Which shear strain between [010] and [100] gives Sn5Se7S3 (Cm) a mean nearest-neighbour distance of 2.6445 Å, within 0.0008 Å? Runs with PBE+D3(BJ) in VASP settle it. The search is limited to 0, +1.2, +2.4 and +3.6 %, as runs at other settings are not possible.

Starting at +3.6 % gives 2.6394 Å.

Starting at the extreme setting left a value that is too low. Every remaining setting lies on one side. The next run uses +1.2 % and gives 2.6502 Å.

By a straight line through the last two points, the target lies at about +2.5 %. +2.4 % is the nearest setting and gives 2.6450 Å.

That result is close enough to 2.6445 Å. The search stops after three runs.